Which of 13 crystals that contain lithium has a band gap of 4.614 eV, within 0.400 eV? The band gap is calculated for one candidate at a time with GLLB-SC in GPAW. The calculations use structures relaxed earlier with PBEsol.

The mean atomic mass of each candidate is already known:

| candidate | mean atomic mass (u) |
|---|---|
| LiCl (rock salt) | 21.20 |
| Li3N (P6_3/mmc) | 8.71 |
| BaLiGaP2 (I-4m2) | 55.19 |
| LiZnPO4 (I-4) | 23.90 |
| CaLiAlF6 (P312) | 20.89 |
| Li2NbAsO6 (R3) | 27.77 |
| LiYSe2 (R-3m) | 63.45 |
| Li2SiO3 (Cmc2_1) | 14.99 |
| Li2TaNbO6 (C2) | 38.37 |
| LiF (rock salt) | 12.97 |
| Li3Al2GaO6 (C2/m) | 20.04 |
| Cs2LiIrC6N6 (Fm-3m) | 38.82 |
| LiCNO (R3m) | 12.24 |

Candidates are selected according to a trend among crystals that contain lithium: earlier results show that a higher mean atomic mass mostly goes with a smaller band gap.

Starting with LiCl, the result is 10.630 eV. The value is too high. BaLiGaP2 is calculated next, because its mean atomic mass of 55.19 u is higher. The result is 1.369 eV. The last two results, joined by a straight line, point to a mean atomic mass near 43.28 u. Among those left, Cs2LiIrC6N6 at 38.82 u is closest, and it gives 8.112 eV. No untried candidate has a mean atomic mass between 38.82 u and 55.19 u, the interval in which the sought crystal is expected to lie according to the results so far and the rule guiding the search. The search therefore closed with BaLiGaP2 as the closest case, at 1.369 eV.